Finding a suitable longitudinal speed of sound among crystals that contain tin

Which of 14 crystals that contain tin has a longitudinal speed of sound of 5.78 km/s, within 0.10 km/s? To answer this, we calculate the longitudinal speed of sound with MACE-MPA-0 in MACE 0.3.16, one candidate at a time.

The table below gives the known mean atomic mass of each candidate.

| candidate | mean atomic mass (u) |
|---|---|
| YMn6SiGe2Sn3 (P-6m2) | 72.9 |
| La3Sn2N3O4 (Immm) | 63.3 |
| Rb3KSn2I12 (P1) | 114.2 |
| InSnPS6 (R3) | 50.8 |
| SnPbBi2Cl2O4 (Amm2) | 87.9 |
| SnO2 (Pbca) | 50.2 |
| Ti2SnPb3O9 (Cm) | 65.3 |
| Si4GeSn (P3m1) | 50.6 |
| AuPdSnBi (P3m1) | 157.8 |
| HfSnS4 (Imma) | 70.9 |
| CsSnCl3 (cubic perovskite) | 71.6 |
| SrAl2SnO6 (R3) | 35.6 |
| MgSnAs2 (I-42d) | 73.2 |
| SnSiO3 (cubic perovskite) | 39.0 |

The choice is guided by earlier results for crystals that contain tin. In these, a higher mean atomic mass mostly comes with a lower longitudinal speed of sound. For the first candidate, MgSnAs2, the longitudinal speed of sound is 4.18 km/s. That is too low, so the next candidate should have a lower mean atomic mass: SnSiO3, at 39.0 u. It gives 6.58 km/s. A linear estimate from the two most recent results suggests a mean atomic mass of roughly 50.4 u. The closest candidate left is SnO2, at 50.2 u, which yields 6.21 km/s. Joining the last two results with a straight line points to a mean atomic mass near 63.2 u. The closest remaining candidate is La3Sn2N3O4, at 63.3 u, which yields 5.72 km/s. This matches the target within the tolerance, so this crystal is the one we were looking for.